### Finding the biaxial strain in the (10-10) plane that gives ZnHgSe2 (P3m1) the wanted volume per atom

I want to find the biaxial strain in the (10-10) plane at which ZnHgSe2 (P3m1) has a volume per atom of 26.92 Å³, to within 0.04 Å³. The runs use MACE-MPA-0 in MACE 0.3.16. The calculations can be set up at -1.6, -0.8, 0, +0.8 and +1.6 %, and at no other settings.

The first run, at 0 %, gives 27.16 Å³. So far the result is too high. It is known that stretching a crystal usually gives it more volume. That points to -0.8 % as the next setting, and it gives 26.95 Å³. The target of 26.92 Å³ is now met within the tolerance, so the search ends after two runs.